The goal is to find, among 11 crystals that contain titanium, one with a density of 4.832 g/cm³ to within 0.200 g/cm³. We compute the density candidate by candidate, using PBEsol in VASP.

Here is the mean atomic mass of each candidate, which is already known:

```
candidate   structure  mean atomic mass (u)
TiH2           rutile                 16.63
Ti4MoN5         P-6m2                 35.75
Zr3HfTi2N6      P-3m1                 52.66
TiAlO3            R3c                 24.57
Ti2WSi3Ge3         C2                 64.64
Ti2Al5W        P4/mmm                 51.81
TiVO3             R3c                 29.36
TiCo2Ni        P4/mmm                 56.11
Ti3Ni3O8         R-3m                 31.98
TiNb         I4_1/amd                 70.39
TiCoCu2          Pmmm                 58.47
```

Going by earlier results for crystals that contain titanium, those whose mean atomic mass is higher mostly have a density that is higher. That steers the next pick.

First up is TiH2, at 3.576 g/cm³.

The result lies below the target. The next candidate therefore has a higher mean atomic mass, namely TiVO3 at 29.36 u, and gives 4.911 g/cm³.

So the search is over, since this crystal is the one being looked for.